Finding the thickness of a film with (101) faces that gives NiO (P4_2/mmc) a target mean nearest-neighbour distance

The task is to find the thickness of a film with (101) faces at which the mean nearest-neighbour distance of NiO (P4_2/mmc) reaches 1.8360 Å, within 0.0020 Å. Each run is a PBEsol calculation in Quantum ESPRESSO. The workflow accepts 4.9, 7.3, 9.7 and 12.1 Å as settings and no others.

The first run, at 9.7 Å, gives 1.8306 Å. Too low, but a single run cannot show which way to move. The second run, at 4.9 Å, yields 1.7995 Å. The last step increased the distance to the target. Switching sides to 12.1 Å gives 1.8366 Å. This is within the tolerance of the target, and the search ends after three runs.